## Finding the biaxial strain in the (001) plane that gives GeO2 (rutile) the wanted maximum zone-centre phonon frequency without LO shift

The task is to determine the biaxial strain in the (001) plane that brings the maximum zone-centre phonon frequency without LO shift of GeO2 (rutile) to 854 cm⁻¹ ± 4 cm⁻¹, by calculations with PBEsol in VASP. Calculations are available only at -2, -1, 0, +1 and +2 %.

Run one is made at 0 % and gives 817 cm⁻¹. Since the value is too low and one run cannot indicate the direction, -2 % is tried next and gives 855 cm⁻¹. The result of 855 cm⁻¹ at -2 % lies within the tolerance. The search ends after two runs. Exactly 854 cm⁻¹ would correspond, by interpolation, to about -1.95 %.